We set out to find which pressure gives YGa2 (P6/mmm) a lattice parameter c of 4.05 Å, within 0.01 Å, by calculating with r2SCAN+SOC in the unnamed code. The choice is limited, as the calculations can be carried out only at 0, 1, 2 and 4 GPa.

The first run, at 1 GPa, gives 4.12 Å. So far the value is too high. Since pressure usually shortens the lattice parameters, the next setting to try is 2 GPa, which gives 4.10 Å. Drawing a straight line through the two most recent results puts the target near 4.5 GPa. We run at 4 GPa, the closest setting on offer, and get 4.05 Å. This falls within the tolerance of the target, and the search ends after three runs.